To find out which biaxial strain in the (001) plane gives Hf2Au (I4/mmm) a volume per atom of 21.009 Å³, within 0.030 Å³, we carry out a series of PBE calculations in VASP. Calculations are available only at the following settings: 0, +1.5, +3 and +4.5 %.

We begin at 0 % and obtain 20.541 Å³.
With the result too low, we can rely on a simple physical fact: stretching a crystal usually gives it more volume. The setting that this suggests next is +3 %, and it gives 20.948 Å³.
Since the last step helped but fell short, we take a further step to +4.5 %, which gives 21.108 Å³.
Neither +3 % nor +4.5 % gives a result within the tolerance, although the target of 21.009 Å³ lies between their results. Since they are neighbouring settings, there is nothing left to try. We report +3 % as the closest, with 20.948 Å³, and note that a straight line between the two results reaches the target near +3.6 %.

For reference, all of the runs discussed so far are collected in the following table in the order in which they were made.

```
strain (%),volume per atom (Å³)
0,20.541
3,20.948
4.5,21.108
```